## Picking one of the crystals that contain caesium by its volume per atom

In this exercise we look among 13 crystals that contain caesium for one with a volume per atom of 36.23 Å³, within 0.80 Å³. The volume per atom is calculated for one candidate at a time with PBEsol in CP2K.

The following table shows the known mean atomic mass of all candidates.

| candidate | structure | mean atomic mass (u) |
|---|---|---|
| CsGaTeSe | Pmm2 | 102 |
| CsLiI2 | P-3m1 | 98 |
| CsF | rock salt | 76 |
| CsFeMo2O8 | P-3m1 | 42 |
| CsTiI2Cl | P4/mmm | 94 |
| Cs2TeBr6 | Fm-3m | 97 |
| Cs4Cd3PbBr12 | Im-3m | 102 |
| Cs4Au7Sn2 | R-3m | 165 |
| Cs2RbBiCl6 | Fm-3m | 77 |
| Cs2TaNbO6 | Fm-3m | 64 |
| Cs2HgPbF6 | P4/mmm | 79 |
| Cs2SnPbCl6 | P4/m | 80 |
| Cs2TeCl6 | Fm-3m | 67 |

For crystals that contain caesium, earlier results suggest that a higher mean atomic mass mostly goes with a larger volume per atom. This trend helps us decide which candidate to try next. As a first candidate we take CsLiI2, which gives 39.23 Å³. The result lies above the target. Following the rule of thumb, we pick a crystal whose mean atomic mass is lower, namely Cs2SnPbCl6 (80 u), and obtain 34.84 Å³. The result lies below the target. Following the rule of thumb, we pick a crystal whose mean atomic mass is higher, namely CsTiI2Cl (94 u), and obtain 33.78 Å³. Contrary to the rule of thumb, CsTiI2Cl takes us further from the target. Clearly the mean atomic mass does not decide everything, and the search goes on. Because the value is below the target, we look for a higher mean atomic mass and take Cs2TeBr6 (97 u). Its result is 36.30 Å³. The search among the crystals is complete, since this one meets the target of 36.23 Å³.